At which biaxial strain in the (0001) plane does the strain normal to the plane of TiCoNiSi3 (R3m) reach 0.6 %, within 0.2 %? Calculations with PET-OMat-S in UPET 0.3.1 answer this. Calculations are available only at -2, -1, +1 and +2 %.

The search starts at +1 %, which gives -1.0 %.

The value so far is too low. Since a crystal that is stretched in a plane usually gets thinner across it, the next setting is -2 %, which gives 1.5 %.

By a straight line through the last two points the target lies at about -0.9 %. The run at -1 %, nearest to it, gives 0.7 %.

That lies close enough to the target of 0.6 %, and the search stops here.

The complete set of runs, in chronological order, is given in the table.

| strain (%) | normal strain (%) |
|---|---|
| 1 | -1.0 |
| -2 | 1.5 |
| -1 | 0.7 |